For GaAlP2 (R3m), find the biaxial strain in the (0001) plane that gives a minimum direct gap of 1.163 eV, within 0.050 eV. Method PBE, program FLEUR MaX-R8.1. Before these runs, each structure was relaxed with PBEsol. Choice of setting is restricted to 0, +1.5, +3 and +4.5 %.

At +4.5 % the result is 0.890 eV. Too low at the first run, which used the outermost setting. The next run therefore uses +1.5 % and gives 1.537 eV. A straight line through the last two runs reaches the target near +3.2 %. The nearest available setting is +3 %, which gives 1.195 eV. That meets the target of 1.163 eV within tolerance after three runs. Search complete.

The table lists each run in sequence.

| strain (%) | minimum direct gap (eV) |
|---|---|
| 4.5 | 0.890 |
| 1.5 | 1.537 |
| 3 | 1.195 |